The target is an electron affinity of 1.0 eV within 0.1 eV. Candidates are 13 films that contain nitrogen, calculated successively with optB88-vdW in SIESTA. Geometries come from an earlier relaxation with PBEsol.

Each candidate's band gap, taken from earlier calculations, is listed in the table.

```json
[
  {"candidate": "ScAl2B3N6(11-20)", "crystal structure": "–", "film": "9 Å, Sc at the surface", "band gap (eV)": 2.406},
  {"candidate": "Hf2N2O(100)", "crystal structure": "C2/m", "film": "17.8 Å", "band gap (eV)": 1.928},
  {"candidate": "AlIn2Sb2N(11-20)", "crystal structure": "P3m1", "film": "4.1 Å", "band gap (eV)": 1.582},
  {"candidate": "TiMoN2O2(001)", "crystal structure": "C2/m", "film": "6.3 Å", "band gap (eV)": 1.339},
  {"candidate": "InN(110)", "crystal structure": "zinc blende", "film": "5.3 Å", "band gap (eV)": 0.607},
  {"candidate": "ScAl3N4(010)", "crystal structure": "Cm", "film": "4.8 Å", "band gap (eV)": 2.005},
  {"candidate": "GaIn3N4(010)", "crystal structure": "Cm", "film": "3.4 Å", "band gap (eV)": 1.356},
  {"candidate": "Ta3N5(001)", "crystal structure": "Cmcm", "film": "10.2 Å", "band gap (eV)": 1.130},
  {"candidate": "AlGa3In2N6(10-10)", "crystal structure": "P31m", "film": "4.9 Å", "band gap (eV)": 0.736},
  {"candidate": "Al2InB3N6(11-20)", "crystal structure": "–", "film": "9 Å, In at the surface", "band gap (eV)": 0.795},
  {"candidate": "ZnSiN2(11-20)", "crystal structure": "R3m", "film": "9.2 Å", "band gap (eV)": 1.307},
  {"candidate": "Sc3Al2N5(110)", "crystal structure": "I4/mmm", "film": "4.3 Å", "band gap (eV)": 1.311},
  {"candidate": "Si2GeN4(010)", "crystal structure": "P2_1/m", "film": "4.4 Å", "band gap (eV)": 0.606}
]
```

Among films that contain nitrogen, a larger band gap has mostly gone with a smaller electron affinity in earlier results, and this guides the search. We start with TiMoN2O2(001), whose electron affinity comes out as 5.1 eV. Since the value lies above the target, we turn to ScAl2B3N6(11-20), whose band gap is larger at 2.406 eV. It gives 1.0 eV. With this result, the crystal matching 1.0 eV is found.